We look among 13 crystals that contain ruthenium for one whose transverse speed of sound is 2.176 km/s, to within 0.060 km/s. Each candidate is calculated separately with PET-OMat-S in UPET 0.3.1. For every candidate, the volume per atom is available from earlier calculations. They are listed below.

```
candidate           volume per atom (Å³)
Co3RuSi3Ge (R3)                     11.9
CoRuB (Fmmm)                        10.1
CoNiRu2 (R-3m)                      12.4
IrRu3Ge4 (R3)                       14.8
NbRu3Si2 (P4/mmm)                   13.7
Ir3Ru3W2 (P-6m2)                    14.5
RhRu3N (Pm-3m)                      12.7
Al4Ir2Ru2Mo (P3m1)                  17.1
Ru5Mo3 (R32)                        14.8
Nb2Co3Ru3 (P-4m2)                   13.6
NiPd2RuGe2 (P-4m2)                  14.7
CoNiRhRu (Pc)                       12.6
Ni2PdRuGe4 (Pm)                     14.8
```

Among crystals that contain ruthenium, a larger volume per atom has mostly gone with a lower transverse speed of sound in earlier results, so the search uses that.

The first crystal calculated is CoRuB. Result: 2.814 km/s. Too high. So next a crystal with a larger volume per atom: Co3RuSi3Ge, whose volume per atom is 11.9 Å³. It gives 3.525 km/s. Co3RuSi3Ge went the wrong way, against the rule of thumb. The volume per atom does not decide everything. We continue. Since that is too high, we pick a crystal with a larger volume per atom, namely Ru5Mo3 at 14.8 Å³. It gives 2.167 km/s. That fits, so the search stops with this crystal after three runs.